### Tuning the work function of VO2 (rutile) through the thickness of a film with (100) faces

Which thickness of a film with (100) faces gives VO2 (rutile) a work function of 6.005 eV? We accept any result within 0.010 eV. To find out, we run LDA calculations in SIESTA. The crystal structures were relaxed before these calculations. This was done with another method, PBE. Keep in mind that only a few settings are available. They are 4.6, 6.9, 9.2 and 11.5 Å.

Our starting point is 11.5 Å. There the calculation gives 6.051 eV. The first run sat at one end of the range of settings, and its result came out too high. That leaves settings on one side only. The next run, at 9.2 Å, gives 6.026 eV.

The last step went the right way. It did not go far enough. So we continue to 4.6 Å, which gives 5.741 eV. The target lies between the results at 4.6 Å and 9.2 Å. So we try 6.9 Å, which lies between them. It gives 5.999 eV. This is within the tolerance. So the search stops here.

Every run we made so far appears in the table below. The runs are listed from first to last.

| thickness (Å) | work function (eV) |
|---|---|
| 11.5 | 6.051 |
| 9.2 | 6.026 |
| 4.6 | 5.741 |
| 6.9 | 5.999 |